We have been determining, by calculation with rSCAN in VASP, which biaxial strain in the (100) plane gives TiSi2GeO8 (Immm) a mean nearest-neighbour distance of 1.8015 Å to within 0.0020 Å. The calculations could only be carried out at -2, -1, 0, +1 and +2 %, so the answer has to be read from these settings.

A first run at 0 % yielded 1.8098 Å. The value obtained so far was too high, and since stretching a crystal usually moves its atoms apart, the search moved to -2 %, which gave 1.7918 Å. A straight line through the last two runs reaches the target at about -0.9 %. The nearest available setting is -1 %, and the run there gave 1.8008 Å. Since this is within the tolerance, the search was complete.

The runs discussed in this report are summarised below, arranged in the order in which they were performed.

```
strain (%)  mean nearest-neighbour distance (Å)
0                                        1.8098
-2                                       1.7918
-1                                       1.8008
```